### Screening crystals that contain gallium for a chosen band gap

Which of 14 crystals that contain gallium has a band gap of 1.05 eV, within 0.10 eV? The search answers this by calculating one candidate at a time with PBE+D3(BJ) in Quantum ESPRESSO. Atomic positions and cells were relaxed beforehand with PBE. The table below lists the known mean atomic mass of each candidate.

<table>
<tr><th>candidate</th><th>structure</th><th>mean atomic mass (u)</th></tr>
<tr><td>Al2GaInO6</td><td>R3</td><td>33</td></tr>
<tr><td>GaAlP2</td><td>R3m</td><td>40</td></tr>
<tr><td>Al2GaN3</td><td>Immm</td><td>28</td></tr>
<tr><td>Ga3SbAs2</td><td>P3m1</td><td>80</td></tr>
<tr><td>SrGa2In2</td><td>Imm2</td><td>91</td></tr>
<tr><td>InGaZnO4</td><td>R3m</td><td>45</td></tr>
<tr><td>GaBP2</td><td>R3m</td><td>36</td></tr>
<tr><td>Lu2GaInO6</td><td>P-6m2</td><td>63</td></tr>
<tr><td>AlGaInSb3</td><td>Pmn2_1</td><td>96</td></tr>
<tr><td>AlGaBi2</td><td>P-4m2</td><td>129</td></tr>
<tr><td>GaAlSb2</td><td>R3m</td><td>85</td></tr>
<tr><td>AlGaIn3Sb5</td><td>Cm</td><td>105</td></tr>
<tr><td>Al2GaInO6</td><td>Cm</td><td>33</td></tr>
<tr><td>AlGaIn2S6</td><td>Cm</td><td>52</td></tr>
</table>

Within crystals that contain gallium, the band gap is mostly smaller where the mean atomic mass is higher. This rule from earlier results directs the search.

The first run is for GaAlP2. It gives 1.62 eV. The target is lower than this. A higher mean atomic mass is needed. AlGaIn2S6, with 52 u, yields 1.10 eV. This is within the tolerance. This crystal is the one sought.